# The maximum zone-centre phonon frequency without LO shift of crystals that contain tin and a search for a target value

Our candidates are 11 crystals that contain tin. The goal is a maximum zone-centre phonon frequency without LO shift of 221.73 cm⁻¹, within 20.00 cm⁻¹. Each calculation uses revPBE+D3(BJ) in CP2K 2026.2 and covers one crystal. The mean atomic mass is already known for every candidate. Here it is:

| candidate | structure | mean atomic mass (u) |
|---|---|---|
| Si3Ge2SnC2 | P3m1 | 47 |
| ZnSnN2 | P3m1 | 53 |
| SnSe2 | CdI2 type | 92 |
| SnPbAsP | R3m | 108 |
| SnPbSbP | R3m | 120 |
| SiGeSn2O8 | P2/m | 39 |
| SrSn2As2 | R-3m | 95 |
| SnO | P4/nmm | 67 |
| Mg2GeSnO6 | R3 | 34 |
| SnPbBiP | R3m | 141 |
| CuAuSn2 | P-3m1 | 124 |

Earlier results for crystals that contain tin link the two properties the opposite way: a higher mean atomic mass mostly comes with a lower maximum zone-centre phonon frequency without LO shift. This holds for crystals that contain tin, and we use it to guide the choice.

We start with Mg2GeSnO6. The result is 656.85 cm⁻¹.

That is too high. So next we pick a crystal with a higher mean atomic mass: SnPbAsP, at 108 u. It gives 364.98 cm⁻¹.

The result is too high. We move to a higher mean atomic mass and take CuAuSn2 (124 u). It gives 234.76 cm⁻¹.

The search is over after three runs: this crystal is the one we were looking for.